Matching a wanted change in volume per atom within point defects in crystals that contain oxygen

Using the unnamed code with r2SCAN, we calculate the change in volume per atom of 13 point defects in crystals that contain oxygen one by one until one comes to 1.40 %, within 0.20 %. Earlier calculations already provide the distance to the site's neighbours for every candidate, listed here.

| candidate | crystal structure | defect | mean distance to neighbours (Å) |
|---|---|---|---|
| TiSiN2O | Cc | Al-doped, cell of 30 atoms | 1.8282 |
| ZrO2 | rutile | Bi-doped, cell of 24 atoms | 2.2172 |
| LiTaO3 | R3c | P-doped, cell of 40 atoms | 2.4241 |
| CoPtO2 | R-3m | Zn-doped, cell of 28 atoms | 2.0006 |
| Ba2TaAlO6 | Fm-3m | Hf-doped, cell of 40 atoms | 2.0545 |
| K2TaSbO6 | P4/mmm | 8.33% N | 2.0384 |
| CaAl2O4 | P2_1/m | Pb-doped, cell of 28 atoms | 2.2491 |
| Li2ZrTeO6 | R3 | Cu-doped, cell of 40 atoms | 1.9690 |
| ScVO4 | I4_1/a | Mn-doped, cell of 24 atoms | 1.7012 |
| Nb2O5 | C2/c | Cu-doped, cell of 42 atoms | 1.9743 |
| MgZn4O5 | R3m | In-doped, cell of 30 atoms | 2.1006 |
| MgGeO3 | R-3 | In-doped, cell of 40 atoms | 2.2051 |
| BiPO5 | Cc | Ge-doped, cell of 42 atoms | 2.2946 |

The choice is guided by earlier results for point defects in crystals that contain oxygen: where the distance to the site's neighbours is larger, the change in volume per atom is mostly larger as well. The calculation for Cu-doped Nb2O5, the first candidate, yields a change in volume per atom of -0.42 %. This is too low, so the next candidate has a larger distance to the site's neighbours: In-doped MgZn4O5, with 2.1006 Å. It gives 2.84 %. From the last two results, a linear estimate points to a distance to the site's neighbours of roughly 2.0448 Å. Among those left, K2TaSbO6 with 8.33% N is closest with 2.0384 Å. It returns 1.49 %. This crystal falls within the tolerance and is therefore the match. The search took three runs.